Find which of 10 films with (11-20) faces has a surface energy within 0.1 J/m² of 0.8 J/m². Each candidate is calculated in turn, using PBEsol in Quantum ESPRESSO 7.5.

The following table lists the mean nearest-neighbour distance for each candidate, taken from earlier calculations.

```json
[
  {"candidate": "ZnIn4P4S(11-20)", "crystal structure": "R3m", "film": "4.1 Å", "mean nearest-neighbour distance (Å)": 2.41},
  {"candidate": "CdHgTeSe(11-20)", "crystal structure": "P3m1", "film": "6.7 Å", "mean nearest-neighbour distance (Å)": 2.65},
  {"candidate": "FePd(11-20)", "crystal structure": "R-3m", "film": "4.0 Å", "mean nearest-neighbour distance (Å)": 2.50},
  {"candidate": "AlGaIn2N4(11-20)", "crystal structure": "R3m", "film": "5.0 Å", "mean nearest-neighbour distance (Å)": 1.94},
  {"candidate": "CdTe(11-20)", "crystal structure": "wurtzite", "film": "6.9 Å", "mean nearest-neighbour distance (Å)": 2.77},
  {"candidate": "Cd5Te4S(11-20)", "crystal structure": "R3m", "film": "4.5 Å", "mean nearest-neighbour distance (Å)": 2.66},
  {"candidate": "ZrMoN2(11-20)", "crystal structure": "P-6m2", "film": "8.8 Å", "mean nearest-neighbour distance (Å)": 2.10},
  {"candidate": "WMoN2(11-20)", "crystal structure": "P3m1", "film": "8.7 Å", "mean nearest-neighbour distance (Å)": 1.98},
  {"candidate": "La2ScAlO6(11-20)", "crystal structure": "R-3", "film": "8.3 Å", "mean nearest-neighbour distance (Å)": 2.00},
  {"candidate": "CdHgS2(11-20)", "crystal structure": "R3m", "film": "4.1 Å", "mean nearest-neighbour distance (Å)": 2.45}
]
```

In earlier results for films with (11-20) faces, the mean nearest-neighbour distance and surface energy mostly move in opposite directions, a larger mean nearest-neighbour distance going with a lower surface energy. This shapes the choice. We begin with Cd5Te4S(11-20), which gives 0.2 J/m². Since the value falls short of the target, we choose a smaller mean nearest-neighbour distance: ZnIn4P4S(11-20) (2.41 Å), which gives 0.5 J/m². A linear estimate from the last two results gives a mean nearest-neighbour distance of roughly 2.16 Å. The closest remaining candidate is ZrMoN2(11-20), at 2.10 Å, which gives 2.3 J/m². Conclusion: the search, which took three runs, did not turn up a suitable crystal. By the guiding rule and the values obtained, the mean nearest-neighbour distance ought to lie between 2.10 Å and 2.41 Å. No untried candidate is in that range. The result nearest to it came from ZnIn4P4S(11-20), at 0.5 J/m².